Target: a density of 6.304 g/cm³, within 0.009 g/cm³, for GeTe (R3m). Setting varied: biaxial strain in the (0001) plane. Method: SCAN in GPAW. Calculations are available only at -0.8, 0, +0.8 and +1.6 %.

The search starts at +1.6 %, which gives 6.186 g/cm³.

The current value is too low, and stretching a crystal usually lowers its density. This points to +0.8 % as the next setting. It gives 6.241 g/cm³.

Drawing a straight line through the last two points puts the target near -0.12 %. At 0 %, the nearest available setting, the value is 6.299 g/cm³.

With 6.299 g/cm³ at 0 %, the target is met after three runs.